At which thickness of a film with (100) faces does TaMo (Cmmm) reach a mean nearest-neighbour distance of 2.695 Å, to within 0.002 Å? This is settled by PBE calculations run in the unnamed plane-wave code. Of all possible settings, only 6.5, 8.1, 9.7 and 11.3 Å can be used in a run.

At 11.3 Å, the first calculation returns 2.700 Å. With the starting run at the edge of the range and its value too high, all remaining candidates lie on one side. Result for 9.7 Å: 2.695 Å. That is within tolerance, so the search stops here.